### A crystal with a prescribed minimum direct gap from among crystals that contain aluminium

Which of 15 crystals that contain aluminium reaches a minimum direct gap of 2.023 eV, within 0.100 eV? To answer this, I computed the minimum direct gap of one candidate at a time with PBEsol in VASP. Table 1 lists the volume per atom of each candidate, taken from earlier calculations.

| candidate | volume per atom (Å³) |
|---|---|
| Li3AlGa2O6 (P-31m) | 8.8 |
| Al5GaAs6 (Pmm2) | 22.9 |
| Al2GaInN4 (I-4) | 11.8 |
| Al2InN3 (P6_3mc) | 12.1 |
| Al3In4As4P3 (R3m) | 24.7 |
| Al3BiAs2 (Imm2) | 25.6 |
| Y5AlN6 (P-6m2) | 15.8 |
| Al2InBN4 (P-42m) | 10.2 |
| Al2GaSb2P (Cm) | 25.8 |
| AlB2AsP2 (I-4m2) | 15.0 |
| AlGaCu2Se2S2 (C2) | 19.7 |
| Al5GaAg6O12 (P-31m) | 11.1 |
| Al2GaN3 (Pmmn) | 8.7 |
| AlP (zinc blende) | 20.5 |
| Sc2AlInSe6 (R3) | 23.3 |

I chose candidates using a trend seen in earlier results for crystals that contain aluminium: those with a larger volume per atom mostly have a smaller minimum direct gap.

My first calculation was for AlB2AsP2, giving 0.554 eV.

The value falls short of the target. I therefore chose a candidate with a smaller volume per atom, namely Al2GaN3 (8.7 Å³), and obtained 2.727 eV.

A linear estimate from the last two results places the target near a volume per atom of 10.7 Å³. The nearest remaining candidate is Al5GaAg6O12, with 11.1 Å³, which gave 1.547 eV.

A straight line through the last two results puts the target at a volume per atom of about 10.1 Å³. Of the remaining candidates, Al2InBN4 comes closest, at 10.2 Å³, and it gave 1.983 eV.

With this result inside the tolerance, I identified this crystal as the one sought.